# Dependence of the density of TaNb3S8 (P2/m) on the biaxial strain in the (001) plane

Calculations with PBEsol, performed in Quantum ESPRESSO, are used to find the biaxial strain in the (001) plane at which TaNb3S8 (P2/m) has a density of 5.164 g/cm³, allowing a deviation of 0.008 g/cm³. Calculations are available only at the settings -1.5, -0.75, 0, +0.75 and +1.5 %.

At 0 %, the first calculation yields 5.243 g/cm³. The value so far is too high. Since stretching a crystal usually lowers its density, the next run used +1.5 %, which gave 5.165 g/cm³. The result falls within the tolerance, which ends the search after two runs.